# Ionisation energy of LaYO3 (C2/m) as a function of thickness of a film with (001) faces

Here the ionisation energy of LaYO3 (C2/m) should come out at 5.304 eV, within 0.005 eV. The unknown is the thickness of a film with (001) faces. We search for it with LDA runs in the unnamed code. Calculations can be run at 5.7, 11.4, 17.2 and 22.9 Å, and at no other setting.

A first calculation at 5.7 Å gives 5.225 eV. The first setting was the outermost one available. Its value was too low. So the remaining choices all lie on one side. We try 17.2 Å next and obtain 5.323 eV. The runs at 5.7 Å and 17.2 Å lie on either side of the target. A run at 11.4 Å, in between, gives 5.305 eV. The target is met, so the search finishes.